The task is to identify, among 8 crystals of the WC type, one with a density of states near the Fermi level of 0.378 states/eV per atom within 0.010 states/eV per atom. Calculations with WC in Elk are carried out for one candidate at a time. Structural relaxation had been carried out in advance with PBEsol, and the resulting geometries were used as given. For all candidates the mean atomic mass is available in advance. The values are as follows.

| candidate | mean atomic mass (u) |
|---|---|
| NbP | 61.9 |
| WP | 107.4 |
| NbN | 53.5 |
| AlP | 29.0 |
| SiC | 20.0 |
| MoP | 63.5 |
| MoN | 55.0 |
| TiTa | 114.4 |

Earlier results for crystals of the WC type show that those with a higher mean atomic mass mostly have a higher density of states near the Fermi level, and this guides the choice of candidates.

The first candidate is AlP, whose density of states near the Fermi level comes out as 0.307 states/eV per atom.

Since the value falls short of the target, the next candidate was chosen with a higher mean atomic mass. This is NbN, at 53.5 u, and the result was 0.118 states/eV per atom.

Contrary to the guiding tendency, NbN led away from the target, which suggests that factors other than mean atomic mass play a part. Further candidates are examined below. As the value is too low, the search moved to a higher mean atomic mass, taking MoP (63.5 u). The outcome was 0.385 states/eV per atom.

This crystal meets the requirement, and the search is accordingly closed.